The question here is which share of Sn replaced by Si brings the effective hole mass of SnO2 (rutile) to 1.33 mₑ within 0.01 mₑ. It is answered with PBEsol calculations in Quantum ESPRESSO. At settings other than 0, 25, 50, 75 and 100 %, no runs could be done.

A first run at 100 % results in 1.23 mₑ. With the first run at the limit of the range and its value too low, only the settings on the far side were left to try. 75 % came next and gave 1.33 mₑ. The difference from the target is within the tolerance, and the search was complete after two runs.